Setting the biaxial strain in the (0001) plane to reach a wanted volume per atom for MoTeSe (R3m)

Let us find the biaxial strain in the (0001) plane at which MoTeSe (R3m) reaches a volume per atom of 21.667 Å³, to within 0.040 Å³. We try settings one at a time, calculating each with Quantum ESPRESSO at the LDA level. Keep in mind that results can be obtained for -1, 0, +1 and +2 % only, so those are the settings we can check.

Run one is at +1 % and yields 21.911 Å³.

With the result too high, we use a piece of physics: stretching a crystal usually gives it more volume. That puts the next setting at 0 %, and the calculation gives 21.664 Å³.

We are within the tolerance now, and the search stops.